Among 10 crystals of space group Pmm2, one is sought whose shear modulus lies within 3 GPa of 29 GPa. Candidates are calculated one after the other, using SevenNet-0+D3(BJ) in SevenNet 0.13.0.

Earlier calculations provide these values of the formation energy:

| candidate | formation energy (eV/atom) |
|---|---|
| HfTiN2Cl2 | -1.8174 |
| NaYSO | -2.1538 |
| Al2SbAs | -0.2532 |
| Ti2IBrN2 | -1.4799 |
| Sr2ZrHfO6 | -3.3963 |
| NaLiTa2O6 | -2.7049 |
| KLiTa2O6 | -2.7335 |
| KLaHf2O6 | -3.4163 |
| Zr2SeO3 | -2.7075 |
| In2BrClO2 | -1.4803 |

Earlier results for crystals of space group Pmm2 show that a higher formation energy mostly goes with a lower shear modulus. This guides the choice of candidates. KLaHf2O6 is calculated first. It gives 82 GPa. Too high. HfTiN2Cl2 is chosen next for its higher formation energy of -1.8174 eV/atom. The result is 26 GPa. This crystal is the match. The search took two runs.